At which share of Te replaced by S does the volume per atom of SrTe (rock salt) come to 32.9 Å³, within 0.5 Å³? Calculations with r2SCAN, run in the unnamed code, are used to settle this. Runs are possible only at the following settings: 0, 25, 50, 75 and 100 %.

The first run, at 0 %, gives 37.7 Å³.

With the starting setting at the edge of what is available and its result above the target, the search can only proceed in one direction. It moves to 25 %, where the calculation returns 35.4 Å³.

Drawing a straight line through the two most recent results puts the target near 52 %, so the next run uses the closest available setting, 50 %, and obtains 33.0 Å³.

The value is close enough to the target, and the workflow ends the search at this point.